Here the biaxial strain in the (0001) plane is varied until the calculated density of NbWSe2S2 (P3m1) lies within 0.020 g/cm³ of 6.945 g/cm³. All runs use PBE+D3(BJ) in GPAW. Calculations are limited to a fixed set of settings, namely 0, +1, +2 and +3 %.

At 0 %, the starting point, the result is 7.190 g/cm³.

It is known that stretching a crystal usually lowers its density. With the value so far too high, the workflow continues on the side this indicates and calculates +1 %, which yields 7.066 g/cm³.

A straight line through the last two runs reaches the target at about +2.0 %. The nearest available setting is +2 %, which gives 6.951 g/cm³.

This meets the target within the allowed tolerance, and the search ends with three runs in total.